Here's a search for the strain along [111] under uniaxial stress at which Ba2TaBiO6 (Fm-3m) has a mean nearest-neighbour distance of 2.2084 Å (tolerance 0.0008 Å). All runs are PBEsol, done in the unnamed code. For reference, the setup only allows runs at 0, +1, +2 and +3 %.

The first run, at 0 %, gives 2.2241 Å.

That first value was too high, and because it came from the setting at the edge of the range, there's just one direction left to try. +1 % came next and gave 2.2197 Å.

A straight-line fit to the last two runs points to about +3.6 %. The nearest setting is +3 %, with a result of 2.2089 Å.

That's within the tolerance, so the search is done.

The table below gathers every run from the steps above, in chronological order.

| strain (%) | mean nearest-neighbour distance (Å) |
|---|---|
| 0 | 2.2241 |
| 1 | 2.2197 |
| 3 | 2.2089 |